Determining the pressure needed for a given volume per atom of Li2GaAu (F-43m)

This section shows how the pressure needed for a volume per atom of 12.968 Å³ in Li2GaAu (F-43m) can be found by calculation. We accept a deviation of 0.100 Å³ and use r2SCAN in the unnamed plane-wave code. In the present case, a calculation can be run at 0, 5, 10 and 15 GPa only.

At 0 GPa, the calculated value is 14.694 Å³. Our result is too high, and we use what is known to decide the next step. As pressure lowers the volume per atom, the appropriate setting is 5 GPa. With it we obtain 13.811 Å³. Assuming a straight line through the two most recent points, we expect the target at about 9.8 GPa. The run at 10 GPa, the nearest available setting, gives 13.158 Å³. The change went the right way but fell short. A further step, to 15 GPa, yields 12.641 Å³. No available setting gives a result within the tolerance. The neighbouring settings 10 GPa and 15 GPa give results on either side of the target of 12.968 Å³, yet both miss it. Of these, 10 GPa comes closest, with 13.158 Å³. Interpolating linearly between them, we would expect the target at about 11.8 GPa.

Each run mentioned in this section appears in the table below, in chronological order.

```
pressure (GPa)  volume per atom (Å³)
0                             14.694
5                             13.811
10                            13.158
15                            12.641
```